Which share of In replaced by Al gives InN (zinc blende) the desired Poisson's ratio

Target: a Poisson's ratio of 0.297 for InN (zinc blende), within 0.003. Setting: share of In replaced by Al. Method: PBEsol in GPAW. Calculations are available only at 25, 50, 75 and 100 %.

The first run, at 100 %, gives 0.257.

The search began at an end of the available settings. That result falls short of the target. The next candidate is 75 %, on the only side left. It yields 0.279.

The last two runs suggest, by a straight line, about 55 %. The closest setting we can use is 50 %. It yields 0.298.

This is within the tolerance of the target, so the search stops.

Below, the runs appear in the order in which they were carried out.

| share replaced (%) | Poisson's ratio |
|---|---|
| 100 | 0.257 |
| 75 | 0.279 |
| 50 | 0.298 |